**Target band gap among films that contain iodine**

The aim is to find, among 12 films that contain iodine, a crystal whose band gap is 1.7 eV within 0.1 eV. Each candidate is calculated in turn with PBE in GPAW.

We list the mean nearest-neighbour distance of the candidates in the table below. The values are taken from earlier calculations.

```
candidate	crystal structure	film	mean nearest-neighbour distance (Å)
Cs2RbNaI4(11-20)	–	11 Å, Na at the surface	3.401
Mg2AsI(11-20)	R3m	8.8 Å	2.609
Li5I3Cl2(110)	–	11 Å, Cl at the surface	2.667
LiBiI4(110)	Imma	6.3 Å	2.862
CsRbI2(11-20)	R-3m	13.5 Å	3.712
KI(001)	–	8 Å, K at the surface	3.463
Na5I2Cl3(100)	C2/m	6.1 Å	2.689
K2IBr(110)	P4/mmm	11.9 Å	3.494
RbNaICl(110)	P4mm	12.9 Å	2.944
KInI2(010)	–	12 Å, K at the surface	3.351
CuI(10-10)	wurtzite	3.7 Å	2.550
Ba6SiGeI4(010)	Fdd2	7.1 Å	3.289
```

We rely on a trend found in earlier results for films that contain iodine. A larger mean nearest-neighbour distance there mostly comes with a larger band gap. This trend informs which candidate to try. The first candidate is Na5I2Cl3(100), with a band gap of 3.2 eV. The value lies above the target. The next choice is CuI(10-10), with a smaller mean nearest-neighbour distance of 2.550 Å. It gives 1.7 eV. This value is within the tolerance. The search ends with this crystal, after two runs.